The question was at which biaxial strain in the (0001) plane the band gap of HfS2 (CdI2 type) would reach 1.100 eV, within 0.006 eV, and we answered it with r2SCAN calculations in VASP 6.6.1. The structures we used had already been relaxed with PBE+D3(BJ), a different method from the one used here. Only the settings -1, -0.5, 0, +0.5 and +1 % are admissible for the calculations.

At 0 %, the starting point, the calculation gave 1.158 eV.

The value was above the target, but a single point did not show the direction, so we tried -1 % next and got 1.101 eV. This result was close enough to the target of 1.100 eV, and the search ended after two runs.